Among 14 antimony-doped crystals that contain germanium, one with a maximum gap near the Fermi level of 0.24 eV, within 0.05 eV, is to be found. Candidates are calculated one at a time with PBE in VASP 6.6.1.

The candidates and their distance to the site's neighbours, taken from earlier calculations:

```
candidate  crystal structure                      defect  mean distance to neighbours (Å)
Zn2GeSnO6                 R3  Sb-doped, cell of 40 atoms                             2.03
Si3Ge3N8                  R3  Sb-doped, cell of 28 atoms                             2.08
SiGeO4               P-42_1m  Sb-doped, cell of 24 atoms                             2.04
Si3Ge2                    Cm  Sb-doped, cell of 30 atoms                             2.63
ZnGeO3                   R-3  Sb-doped, cell of 40 atoms                             2.06
Ge3N4                 P6_3/m  Sb-doped, cell of 28 atoms                             2.05
SiGe             zinc blende  Sb-doped, cell of 32 atoms                             2.61
Si3GeC4                P-43m  Sb-doped, cell of 32 atoms                             2.10
HfGeO4                I4_1/a  Sb-doped, cell of 24 atoms                             2.02
Si5GeN8                  I-4  Sb-doped, cell of 28 atoms                             2.12
Si7Ge3                  Imm2  Sb-doped, cell of 30 atoms                             2.61
Si3Ge5                  P3m1  Sb-doped, cell of 32 atoms                             2.66
Mg4SiGeO8               P3m1  Sb-doped, cell of 28 atoms                             2.36
Si3GeO8                 Cmmm  Sb-doped, cell of 24 atoms                             2.06
```

Previous results for antimony-doped crystals that contain germanium indicate that a larger distance to the site's neighbours mostly comes with a smaller maximum gap near the Fermi level. Candidates were chosen with this in mind.

First candidate: Sb-doped SiGe. Result: 0.52 eV. To bring the result down, Sb-doped Si3Ge5 is calculated next, with a larger distance to the site's neighbours of 2.66 Å. It gives 0.23 eV. The crystal sought has been found.